At which strain along [1-100] under uniaxial stress does the transverse strain of SiC (R3m) reach -0.506 %? A deviation of 0.060 % is allowed. The runs use MACE-MPA-0 in MACE. The settings at which a calculation may be performed are restricted to -3, -1.5, +1.5 and +3 %.

The first result is 0.284 %. It comes from the run at -1.5 %. So far the result was too high. It is known that a crystal that is stretched in one direction usually shrinks across it. That pointed to +1.5 % as the next setting. The run gave -0.269 %. A linear estimate from the last two runs points to about +2.8 %. The run at +3 % is the nearest possible. Its value is -0.521 %. The target is -0.506 %, and this is within the tolerance. We stop here.